The aim here is to find the pressure at which V3Mn3Sn2 (Pm) has a density of 8.2 g/cm³, within 0.1 g/cm³. The density was calculated with PBEsol in the unnamed plane-wave code. Runs could be performed only at 0, 2.5, 5 and 7.5 GPa.

The search begins at 7.5 GPa, with a result of 8.6 g/cm³. Our value is too high. We know that pressure raises the density, so the next setting to try is 5 GPa, and it yields 8.5 g/cm³.

This moved toward the target but fell short of it. Going further, to 0 GPa, gives 8.2 g/cm³. With this, the target of 8.2 g/cm³ is met within the tolerance, and the search is finished after three runs.

To make the procedure easier to follow, the runs described above are listed here in the order they were made.

```
pressure (GPa)  density (g/cm³)
7.5                         8.6
5                           8.5
0                           8.2
```